### Finding the strain along [1-100] under uniaxial stress that gives SiGe3 (P3m1) its target density

At which strain along [1-100] under uniaxial stress does the density of SiGe3 (P3m1) hit 4.414 g/cm³, within 0.007 g/cm³? We find out by running PBE calculations in CP2K. The choice is restricted to the settings we can actually run, which are -2.4, -1.2, 0, +1.2 and +2.4 %.

We start at 0 % and get 4.442 g/cm³.

So far the result is too high. We know that stretching a crystal usually lowers its density, so that points to +1.2 % as the next setting. It gives 4.409 g/cm³.

That result is within the tolerance, which wraps up the search after two runs.

For the record, an interpolation between runs puts exactly 4.414 g/cm³ at about +1.02 %.